For BaNi2As2 (C2/m), we searched for the biaxial strain in the (001) plane at which the volume per atom equals 19.717 Å³ to within 0.040 Å³, using PBEsol as implemented in VASP 6.6.1. Only the settings -1.6, -0.8, 0, +0.8 and +1.6 % are accessible in these calculations.

A first run at 0 % gives 19.303 Å³. Our value is too low. We know that stretching a crystal usually gives it more volume, so the next setting to try is +1.6 %, and it yields 19.695 Å³. With this, the target of 19.717 Å³ is met within the tolerance, and the search is finished after two runs.